Adjustment of the minimum direct gap of Al2InAs3 (P3m1) by strain along [0001] under uniaxial stress

This entry records the search for the strain along [0001] under uniaxial stress at which the minimum direct gap of Al2InAs3 (P3m1) reaches 2.16 eV, within 0.01 eV. Each run is a PBE0 calculation performed in PySCF 2.15.1. All structures used here were previously relaxed with PBEsol. Calculations are available only at the following settings: 0, +0.8, +1.6 and +2.4 %.

Starting at 0 %, the value obtained is 2.31 eV.

At the extreme setting used first, the value was too high. This leaves only the settings on one side to be tried. The run at +1.6 % gives 2.17 eV. The deviation from the target is within the tolerance, and the search stops here.